For TiNiSi (Pnma), we look for the pressure at which the lattice parameter a comes to 6.0576 Å, allowing a deviation of 0.0050 Å. Each run uses PBEsol in VASP 6.6.1. Calculations are available only at the following settings: 0, 3, 6 and 9 GPa.

The first run, at 0 GPa, gives 6.0950 Å. Recall that pressure usually shortens the lattice parameters. The value so far being too high, the next run takes 6 GPa, and the result is 6.0289 Å. Drawing a straight line through the last two points gives an estimate of about 3.4 GPa. We run the nearest setting, 3 GPa, and get 6.0608 Å. With this result inside the tolerance, the search ends after three runs.

The table below lists every run described above, in the order in which it was made.

| pressure (GPa) | a (Å) |
|---|---|
| 0 | 6.0950 |
| 6 | 6.0289 |
| 3 | 6.0608 |